The aim is to find the biaxial strain in the (100) plane at which the volume per atom of CsBaSb4 (Pm) reaches 41.797 Å³, to within 0.040 Å³. The volume per atom is calculated with PET-OMat-S in UPET 0.3.1. Calculations are available only at the following settings: -1, -0.5, 0, +0.5 and +1 %.

At 0 %, the first run yields 41.434 Å³.

Because stretching a crystal usually gives it more volume, a value that is too low points the search towards +0.5 %, where the result is 41.600 Å³.

A linear estimate based on the last two runs gives about +1.09 %. Taking the nearest available setting, +1 %, the result is 41.817 Å³.

The result agrees with the target of 41.797 Å³ within the tolerance, so the search stops here.